I want to know at which strain along [001] under uniaxial stress the volume per atom of TaNbC2 (Cm) comes to 11.29 Å³, within 0.01 Å³. To find out, I run PET-OMat-S calculations in UPET. For this question, I am limited to -1, -0.5, 0, +0.5 and +1 %.

At 0 % the calculation gives 11.33 Å³.

My result is too high at this point. Since stretching a crystal usually gives it more volume, the next setting should be −1 %. It gives 11.29 Å³.

The result is close enough to the target, so I end the search after two runs.